Question: at which biaxial strain in the (001) plane does the strain normal to the plane of Cu2O (Pn-3m) reach -2.1 %, within 0.3 %? Calculations with PBEsol in SIESTA 5.4.2 answer it. The accessible settings are limited to -1.5, -0.75, +0.75 and +1.5 %.

First run: -1.5 %, giving 2.5 %. The result so far is too high. As a crystal that is stretched in a plane usually gets thinner across it, the search moves to -0.75 %, which yields 1.3 %. By a straight line through the last two points, the target lies at about +1.38 %. +1.5 % is nearest and gives -2.9 %. The last two runs give a linear estimate of about +1.07 %. At +0.75 %, the nearest available setting, the result is -1.5 %. Neither +0.75 % nor +1.5 %, which are neighbours, gives a result within the tolerance of the target, although -2.1 % lies between their results. The best is +0.75 % at -1.5 %. Interpolating linearly gives about +1.07 % for the target.